**Searching crystals that contain titanium for a target Young's modulus**

Among 12 crystals that contain titanium, I search for a Young's modulus of 64.8 GPa within 10.0 GPa, using PET-OMAD-S in UPET for one candidate after another. Earlier calculations provide the volume per atom for each candidate, as follows.

```
candidate	structure	volume per atom (Å³)
Ti6CN5	C2/m	9.4
Ti3PtSi4	Pm	14.4
Zr2Ti2SiGe	C2/m	17.6
TiCu	P4/nmm	13.8
Ti2WCN2	P3m1	9.7
TiWSi4	Cmme	13.6
Ti2VCN2	Imm2	9.2
TiAlAu2	Heusler	16.2
TiNbSiC	R3m	13.3
Ti4CN3	P4/mmm	9.4
ZrTiTa12	R-3	17.8
NaTi2PC	P4mm	18.8
```

Among crystals that contain titanium, those with a larger volume per atom have mostly shown a lower Young's modulus in earlier results. I relied on this when selecting candidates.

I start with TiAlAu2, whose Young's modulus comes out at 78.7 GPa. Too high, so next comes Zr2Ti2SiGe with a larger volume per atom of 17.6 Å³, giving 164.2 GPa. The result for Zr2Ti2SiGe moved away from the target, against the rule of thumb, so the volume per atom is not all that counts. I continue the search. To bring the value down, I pick NaTi2PC, with a larger volume per atom (18.8 Å³), and get 53.1 GPa. Drawing a straight line through the last two results, I expect the target at a volume per atom of about 18.7 Å³. ZrTiTa12, with 17.8 Å³, is nearest and gives 69.0 GPa. This is the crystal I was looking for.